What we set out to find was the biaxial strain in the (010) plane that brought the mean nearest-neighbour distance of MgGeN2 (P2_1/c) to 1.9076 Å within 0.0009 Å, using PBEsol calculations in GPAW. Only the settings -2, -1, 0, +1 and +2 % are admissible for the calculations.

We opened with a run at 0 %. It returned 1.9149 Å.

At this point the value was too high. We knew that stretching a crystal usually moves its atoms apart, so we moved to -2 %, which gave 1.9058 Å.

With the target caught between the runs at -2 % and 0 %, the next step was -1 %, between them. The result was 1.9103 Å.

So the search ended without a setting that hit 1.9076 Å. The results for -2 % and -1 % sat on either side of it, and no setting lay between those two. Neither was within the tolerance. The nearer was -2 %, giving 1.9058 Å. By linear interpolation the target would have been reached at about -1.6 %.